The task is to find, among 13 crystals that contain lanthanum, a crystal with a longitudinal speed of sound of 4.21 km/s, give or take 0.10 km/s. We compute the candidates one by one with MACE-MPA-0 in MACE 0.3.16. The table lists the known mean atomic mass of every candidate.

| candidate | mean atomic mass (u) |
|---|---|
| LaYTaNbO8 (C2) | 52 |
| La2ReO5 (P4/n) | 68 |
| La2CdSi (Amm2) | 105 |
| NaLaTi2O6 (Fm-3m) | 35 |
| LaCu3S3 (R-3) | 61 |
| LaSe (rock salt) | 109 |
| LaYTaNbO8 (P2) | 52 |
| La4ZrHf2O12 (R-3) | 63 |
| LaYAu2O4 (P-6m2) | 86 |
| La3Pd3As4 (I-43d) | 104 |
| LaBi2 (Cmmm) | 186 |
| NaLaZr2O6 (Cmmm) | 44 |
| LaFePtSi2 (I-4m2) | 89 |

We use a trend from earlier results for crystals that contain lanthanum: where the mean atomic mass is higher, the longitudinal speed of sound is mostly lower.

We start with LaBi2, which gives 2.68 km/s.

Too low. Next is LaSe, whose mean atomic mass is lower, at 109 u. The result is 4.16 km/s.

The target is met by LaSe, at 4.16 km/s, after two runs.